Which value of the biaxial strain in the (001) plane gives Zn2SeS (P-4m2) the required minimum direct gap

Let us find the biaxial strain in the (001) plane at which Zn2SeS (P-4m2) reaches a minimum direct gap of 1.43 eV, to within 0.02 eV. We try settings one at a time, calculating each with VASP at the PBE level. Only the settings -1, 0, +1 and +2 % are open to us, so we work with these.

At 0 %, the first calculation gives 1.47 eV. The value is above the target, but a single run does not show the direction. A second run at +2 % gives 1.38 eV. Drawing a straight line through the last two points, we expect the target near +0.9 %. We run the closest setting, +1 %, and get 1.46 eV. Settings +1 % and +2 % sit next to each other and bracket the target of 1.43 eV, but both results fall outside the tolerance. So there is no setting to report, only the closest one, +1 %, which gives 1.46 eV. Interpolating linearly between the two gives an estimate of about +1.4 %.